For ZrHfO4 (P2_1/c), where does the volume per atom hit 12.541 Å³, to within 0.004 Å³, as we vary the strain along [001] under uniaxial stress? We find out with PBEsol in the unnamed plane-wave code. We're limited here, because the only settings available for a run are -2.25, -1.5, -0.75 and 0 %.

The first run is at 0 %, and it comes out at 12.595 Å³. The value so far is too high, and since stretching a crystal usually gives it more volume, the next setting to try is -0.75 %, which gives 12.570 Å³.

A straight line through the last two runs reaches the target at about -1.62 %. The nearest setting we can use is -1.5 %, and it gives 12.540 Å³. That is close enough, and with three runs made the search is finished.